The question is which of 12 crystals of space group Imm2 that contain tellurium comes within 0.10 g/cm³ of a density of 6.16 g/cm³. Calculations with LDA in SIESTA check one candidate at a time.

Already known for each candidate is the mean atomic mass, listed here:

\begin{tabular}{lr}
\hline
candidate & mean atomic mass (u) \\
\hline
TaW3Te8 & 146.11 \\
Li2GeTe3 & 78.22 \\
Zn5TeSe2S2 & 67.66 \\
MnZnCdTe3 & 102.59 \\
Hg2PbTe2Se & 157.09 \\
Zn3Te2Se & 88.39 \\
ZnCd2Hg2Te5 & 132.94 \\
In2Te3 & 122.49 \\
Cu2SnTe3 & 104.77 \\
CdHg4Te5 & 155.28 \\
Cu2GeTe3 & 97.09 \\
W2TeS3 & 98.58 \\
\hline
\end{tabular}

For crystals of space group Imm2 that contain tellurium, earlier results link a higher mean atomic mass to a higher density in most cases. The search uses this to pick candidates.

The search begins with W2TeS3, whose density is 8.52 g/cm³.

The value is too high. Next comes Li2GeTe3, with a lower mean atomic mass of 78.22 u, and it gives 4.52 g/cm³.

The linear estimate from the last two results is a mean atomic mass of about 86.57 u. The nearest remaining candidate is Zn3Te2Se, at 88.39 u, which gives 5.65 g/cm³.

The last two results, joined by a straight line, call for a mean atomic mass near 92.98 u. Among the candidates left, Cu2GeTe3 at 97.09 u comes nearest and gives 6.14 g/cm³.

This is the crystal sought. The search takes four runs in all.